We are looking among 8 crystals of two elements for one with a Debye temperature of 288.8 K, give or take 10.0 K. Candidates are calculated one by one with PBE in VASP 6.6.1. Earlier calculations give the following mean nearest-neighbour distance for each candidate.

```
candidate    structure  mean nearest-neighbour distance (Å)
GeSe               R3m                                2.674
Cu3Au       Cu3Au type                                2.674
Pd3Rh       Cu3Au type                                2.766
NaH          rock salt                                2.415
VSi2            P6_422                                2.489
HgBi2           P6/mmm                                3.292
RuAs2             Pnnm                                2.465
HgSe       zinc blende                                2.715
```

For crystals of two elements, earlier results point to a trend: as the mean nearest-neighbour distance goes up, the Debye temperature mostly goes down. So a larger mean nearest-neighbour distance suggests a lower Debye temperature, and we pick accordingly.

The first candidate is VSi2, and its Debye temperature comes out at 792.7 K.

The result is above target, so a larger mean nearest-neighbour distance is called for. Pd3Rh has 2.766 Å and comes out at 326.4 K.

Too high. Next is HgBi2, whose mean nearest-neighbour distance is larger at 3.292 Å, and it gives 114.7 K.

Closing note on this search. The results so far, read together with the guiding rule, put the mean nearest-neighbour distance of the wanted crystal between 2.766 Å and 3.292 Å. Among the candidates not yet tried, none has a mean nearest-neighbour distance in that range. Nearest so far: 326.4 K, for Pd3Rh.